**Finding the pressure that gives ZnGeO2 (C2/m) a chosen density**

For ZnGeO2 (C2/m), which pressure gives a density of 6.20 g/cm³, within 0.02 g/cm³? We answer this with calculations in VASP, using rev-vdW-DF2. Runs are possible at 0, 1.5, 3, 4.5 and 6 GPa and at no other settings.

The search starts at 0 GPa. The result there is 5.88 g/cm³. The current value is too low. It is known that pressure raises the density, so the appropriate next step is 1.5 GPa, for which the value is 5.99 g/cm³. Drawing a straight line through the last two results, we expect the target at about 4.4 GPa. The nearest setting we can use is 4.5 GPa. It gives 6.19 g/cm³. That is close enough to the target to count, and the search ends here.